**The volume per atom of crystals that contain niobium: a search for a given value**

Calculations with PBEsol in VASP 6.6.1 were made, one candidate at a time, to find which of 8 crystals that contain niobium reached a volume per atom of 12.438 Å³, within 0.100 Å³. The search made use of the mean atomic mass, known for every candidate, as listed in the following table.

| candidate | mean atomic mass (u) |
|---|---|
| Li2NbCo3O8 (R-3m) | 29.40 |
| Ba2NbAlO6 (Fm-3m) | 49.05 |
| K2NbCuO4 (P-6m2) | 37.33 |
| Ba2ScNbO6 (Amm2) | 50.85 |
| TaNbV2O8 (C222) | 41.98 |
| Ta8Nb2C5 (C2/m) | 112.90 |
| NbGaGeC (P3m1) | 61.82 |
| Ba2NbFeO6 (I4/mmm) | 51.94 |

Previous results for crystals that contain niobium indicated that the mean atomic mass and the volume per atom mostly rose together, with a higher mean atomic mass usually meaning a larger volume per atom. This informed the selection.

First, Ba2NbFeO6 was calculated, with a result of 13.107 Å³.

As the result lay above the target, TaNbV2O8 was taken next for its lower mean atomic mass of 41.98 u, and it gave 12.006 Å³.

From the last two results, a straight line suggested a mean atomic mass of about 45.89 u. Among those left, Ba2NbAlO6 was nearest at 49.05 u, and its result was 12.484 Å³.

This crystal therefore matched the target of 12.438 Å³, and the search was complete after three runs.